Finding a crystal with the right shear modulus among crystals that contain bismuth

Our goal is to find, among 11 crystals that contain bismuth, a crystal with a shear modulus of 15 GPa, to within 1 GPa. The shear modulus is calculated with PBE+D3(BJ) in CP2K, one candidate at a time. We start from what earlier calculations tell us about the formation energy of each candidate:

```
candidate    structure  formation energy (eV/atom)
Ag2Bi3           P-3m1                        0.13
BiSb               R3m                       -0.01
CdSnBiP            R3m                        0.05
BiSbTe2Se         P2/m                       -0.24
BiSbTe3            R3m                       -0.19
CsBiO2            R-3m                       -1.26
BiSbBr6             C2                       -0.92
Bi2TeO2         I4/mmm                       -0.95
BiSb         NiAs type                        0.08
Ga2In2Bi3As        R3m                        0.04
KBiO2             R-3m                       -1.37
```

For crystals that contain bismuth, earlier results suggest that a higher formation energy mostly goes with a lower shear modulus. That tells us which candidate to try. Our first choice is Ag2Bi3, and we get 9 GPa. As the result falls short of the target, BiSbTe2Se, with a lower formation energy of -0.24 eV/atom, is calculated next and gives 24 GPa. A straight line through the last two results puts the target at a formation energy of about -0.02 eV/atom. Of the crystals left, BiSb (R3m) comes closest with -0.01 eV/atom, and it gives 25 GPa. With BiSb (R3m) we actually got further from the target, which the rule of thumb didn't predict. Clearly the formation energy doesn't decide everything. As the value is above the target, CdSnBiP is tried next, having a higher formation energy (0.05 eV/atom). It yields 12 GPa. This is below the target. The next crystal is Ga2In2Bi3As, whose formation energy of 0.04 eV/atom is lower. It gives 15 GPa. This is the crystal we were looking for, so the search ends here.